Among 10 crystals of space group I4/m, we want one whose minimum direct gap comes to 1.06 eV, within 0.07 eV. Calculations run one candidate at a time with PBE in VASP. The mean atomic mass of each candidate is known beforehand and is shown below.

```json
[
  {"candidate": "Sr2TaBiO6", "mean atomic mass (u)": 66.12},
  {"candidate": "La2SnPbS6", "mean atomic mass (u)": 79.61},
  {"candidate": "HfTiCd2O6", "mean atomic mass (u)": 54.72},
  {"candidate": "La2TiPbO6", "mean atomic mass (u)": 62.89},
  {"candidate": "HfCd2PbO6", "mean atomic mass (u)": 70.65},
  {"candidate": "Ga2Te5", "mean atomic mass (u)": 111.06},
  {"candidate": "YAl4N5", "mean atomic mass (u)": 26.69},
  {"candidate": "Mg4ZnO5", "mean atomic mass (u)": 24.26},
  {"candidate": "Ba2TaBiO6", "mean atomic mass (u)": 76.06},
  {"candidate": "Ca2TaBiO6", "mean atomic mass (u)": 56.61}
]
```

For crystals of space group I4/m, earlier calculations suggest that the mean atomic mass and the minimum direct gap tend to move in opposite directions: a higher mean atomic mass mostly means a smaller minimum direct gap. That guides which candidate to try. The first candidate is Ca2TaBiO6, and its minimum direct gap comes out as 2.53 eV. Being too high, this points towards a higher mean atomic mass. The candidate La2SnPbS6, with a mean atomic mass of 79.61 u, gives 1.04 eV. That fits the target of 1.06 eV, so this crystal is the answer.